It is to be determined at which share of Al replaced by Ga the bulk modulus of Al3InO6 (R3) reaches 212 GPa, within 1 GPa. This is answered by calculations with r2SCAN in the unnamed code. The available settings are limited to 0, 33.3, 66.7 and 100 %, and no runs are possible at other values.

At 66.7 %, a value of 217 GPa is obtained in the first run.

As the value exceeds the target and the direction of change is not yet known, a further run at 100 % is carried out. It yields 212 GPa.

This result is accepted as within the tolerance, and the search is concluded.